For W (bcc), we look for the thickness of a film with (110) faces giving a density of states near the Fermi level of 0.92 states/eV per atom, accepting results within 0.02 states/eV per atom. The calculations use PBE in VASP 6.6.1. Runs are possible at 4.5, 6.8, 9 and 11.3 Å and at no other setting.

Starting at 9 Å gives a value of 0.73 states/eV per atom.

Too low. A single run cannot indicate the direction of change, so we try 11.3 Å next, which gives 0.69 states/eV per atom.

Since the result moved away from the target, 4.5 Å, on the opposite side, is tried next and gives 1.00 states/eV per atom.

The target lies between the results at 4.5 Å and 9 Å, so the next run is at 6.8 Å, between the two. It gives 0.91 states/eV per atom.

At 6.8 Å the result, 0.91 states/eV per atom, lies within tolerance of the target of 0.92 states/eV per atom, and the search ends after four runs.

A complete list of the runs, in chronological order, is given below.

| thickness (Å) | DOS within 0.2 eV of the Fermi level (states/eV per atom) |
|---|---|
| 9 | 0.73 |
| 11.3 | 0.69 |
| 4.5 | 1.00 |
| 6.8 | 0.91 |